# Matching a required band gap across crystals of space group Pm

Using HSE06 in the unnamed plane-wave code, we calculated the band gap for one candidate at a time in order to find which of 9 crystals of space group Pm reaches 2.5 eV within 0.2 eV. Structural relaxation had been performed separately, using PBEsol, before the properties were calculated. Below, the candidates are listed together with their previously known mean atomic mass.

| candidate | mean atomic mass (u) |
|---|---|
| BiSbAs2O8 | 50.7 |
| Ti2VWO8 | 38.2 |
| Y2Au2S3O | 85.5 |
| HfSi4GeN8 | 34.0 |
| Zr2HfGeO8 | 46.8 |
| Al5In3N8 | 37.0 |
| In6Sb3As2P | 102.9 |
| Sc3Al5N8 | 23.9 |
| Ga4Te3Se3 | 89.9 |

Among crystals of space group Pm, earlier results show that a higher mean atomic mass generally goes with a smaller band gap. This trend guided the choice of candidates.

BiSbAs2O8 was calculated first, with a band gap of 4.5 eV.

The result lies above the target. The next candidate, Y2Au2S3O, has a higher mean atomic mass (85.5 u) and gave 2.6 eV.

The target is met by Y2Au2S3O, with a value of 2.6 eV, after two runs.